For PbBiSbTe4 (I-4m2), the pressure is varied until the change in volume per atom reaches -6.126 %, within 0.300 %. Each value comes from PBEsol in GPAW. Settings available for runs: 1, 2, 3 and 4 GPa. Intermediate values are not covered.

At 1 GPa, the calculation gives -2.334 %. 2 GPa is tried next and gives -4.410 %. It was the only direction left, because the first run used an extreme setting and its value was too high. A straight line through the two latest runs hits the target near 2.8 GPa, so the next run is at 3 GPa. It gives -6.284 %. That is close enough to the target of -6.126 %, and no further runs are needed.

For reference, the runs described above are listed here in order of execution.

```
pressure (GPa)  change in volume (%)
1                             -2.334
2                             -4.410
3                             -6.284
```